Finding the strain along [111] under uniaxial stress that gives BP (zinc blende) a target Young's modulus

Calculations with PBEsol in Quantum ESPRESSO are used to find out at which strain along [111] under uniaxial stress the Young's modulus of BP (zinc blende) equals 367.5 GPa, to within 0.7 GPa. No run can be made at settings other than -0.75, 0, +0.75 and +1.5 %.

A first run is made at 0 %. It gives 372.1 GPa. That is higher than needed. To find out which way to go, a second run is made at +0.75 %, with the result 367.7 GPa. This value matches 367.5 GPa within the tolerance, which ends the search.